## Mean nearest-neighbour distance of GaCuO2 (P6_3/mmc) as a function of thickness of a film with (10-10) faces

Task: find the thickness of a film with (10-10) faces at which GaCuO2 (P6_3/mmc) has a mean nearest-neighbour distance of 1.840 Å, give or take 0.001 Å. Each run uses LDA in the unnamed plane-wave code. Bear in mind that the runs are limited to 5.1, 7.6, 10.2 and 12.7 Å.

The first run is at 5.1 Å. It gives 1.831 Å. Starting at an extreme setting gave a value that was too low. Only one direction is now open. The next run uses 10.2 Å and returns 1.843 Å.

Somewhere between 5.1 Å and 10.2 Å the target is reached. The next run, at 7.6 Å, gives 1.840 Å. The target is met, so the search finishes.